## Adjustment of volume per atom to set the pressure of CuI (CsCl type)

Target: pressure of CuI (CsCl type) equal to −1.1 GPa ± 0.2 GPa, varying the volume per atom. Method: PBE, run in VASP 6.6.1. Only the settings 23.574, 24.303, 25.032, 25.761 and 26.325 Å³ can be computed.

At 23.574 Å³ the calculation yields 1.4 GPa.
It is known that a smaller volume means a higher pressure. With the present value too high, the next run uses 24.303 Å³ and gives 0.0 GPa.
From the last two runs a linear estimate gives about 24.88 Å³, so the next run is at 25.032 Å³, the nearest setting to it. It returns −1.1 GPa.
The deviation from −1.1 GPa is within the tolerance. The search is complete after three runs.